The question is which of 8 crystals of space group I-4 that contain oxygen has an elastic constant C12 of 163.97 GPa, within 7.00 GPa. The elastic constant C12 is calculated for one candidate at a time with PBE in CP2K 2026.2. The candidates and their mean nearest-neighbour distances, as obtained in earlier calculations, are as follows:

| candidate | mean nearest-neighbour distance (Å) |
|---|---|
| YNbGe2O8 | 1.87 |
| ScPO4 | 1.62 |
| BPO4 | 1.49 |
| GaPO4 | 1.60 |
| YTi2NbO8 | 1.91 |
| CsLiTeO4 | 2.08 |
| SiGeO4 | 1.66 |
| AlAsO4 | 1.72 |

The choice of candidates is guided by earlier results for crystals of space group I-4 that contain oxygen, in which a larger mean nearest-neighbour distance has mostly gone together with a higher elastic constant C12.

First up is ScPO4, with a result of -9.87 GPa. That is too low, so the next candidate should have a mean nearest-neighbour distance that is larger: YTi2NbO8, with 1.91 Å. It gives 167.04 GPa. That matches the target of 163.97 GPa, and the search ends after two runs.